**Search over share of Se replaced by S for a set lattice parameter b in SbSeI (Pnma)**

For SbSeI (Pnma), the question is which share of Se replaced by S gives a lattice parameter b of 4.095 Å, to within 0.003 Å. It is answered with PBE+D3(BJ) calculations in VASP. Only the following settings can be calculated: 0, 25, 50, 75 and 100 %.

A first run at 50 % yields 4.082 Å. The result falls short of the target. To find the direction, a second run is made at 25 %, which gives 4.096 Å. The result is close enough to the target, and no further runs are needed. Between the runs, exactly 4.095 Å corresponds to about 26.8 % by interpolation.